**Setting the band gap of ScCuS2 (P3m1) by varying the pressure**

Which pressure gives ScCuS2 (P3m1) a band gap of 0.78 eV, allowing 0.01 eV? The answer comes from calculations with LDA, run in GPAW. The crystal structures had been relaxed with PBE before these calculations. Runs can only be done at 0, 1.5, 3 and 6 GPa. Nothing in between is available.

At 3 GPa, the first calculation yields 0.76 eV. The first value lies below the target. Which way to move is not yet known, so a second run follows at 6 GPa, with 0.71 eV.

A straight line through the two latest runs crosses the target at about 1.8 GPa. The run at 1.5 GPa, nearest to this, gives 0.78 eV. This meets the tolerance, which ends the search after three runs.